The task is to find the biaxial strain in the (0001) plane that brings the band gap of InSe (P-6m2) to 1.306 eV, within 0.030 eV. Each run is a calculation with HSE06@PBE in GPAW. Before these calculations, all structures had been relaxed with PBE+D3(BJ). The calculations are limited to the settings -2.4, -1.6, -0.8 and 0 %.

Start with a run at 0 %. This gives 0.890 eV. A first result below the target at the outermost setting leaves only one direction open. The search therefore turns to −0.8 % and finds 1.051 eV.

A straight line through the last two runs reaches the target at about −2.07 %. The nearest available setting is −2.4 %. It gives 1.365 eV. The results at −2.4 % and −0.8 % bracket the target. The next run is at −1.6 %, between the two. This gives 1.210 eV. The results for −2.4 % and −1.6 % lie on either side of 1.306 eV. These two settings are neighbours. Neither is within the tolerance. We therefore keep −2.4 %, whose result is 1.365 eV. The target would be reached at about −2.10 % on a straight line between them.